Which crystal has a Young's modulus of 91.67 GPa, within 10.00 GPa? There are 10 crystals of space group P6_3/mmc to choose from. We calculate the Young's modulus for one at a time, with PET-MAD-S 1.6 in UPET.

Each candidate's mean nearest-neighbour distance is known from earlier calculations and is shown in the table.

| candidate | mean nearest-neighbour distance (Å) |
|---|---|
| LuAl3C3 | 2.082 |
| Zr2TiN | 2.481 |
| BaIn2P2 | 2.771 |
| HfTiSi | 2.683 |
| MgO | 2.011 |
| V2GaP | 2.369 |
| ZrHfN2 | 2.258 |
| AlW2N | 2.325 |
| Al | 2.820 |
| TaMo2N3 | 2.191 |

Among crystals of space group P6_3/mmc, a larger mean nearest-neighbour distance mostly goes with a lower Young's modulus. This is known from earlier results, and it guides our choice.

Start with ZrHfN2. Its Young's modulus is 381.78 GPa. We are too high. A crystal with a larger mean nearest-neighbour distance should help. Al has 2.820 Å and gives 84.79 GPa. This matches the target of 91.67 GPa, so this crystal is the answer.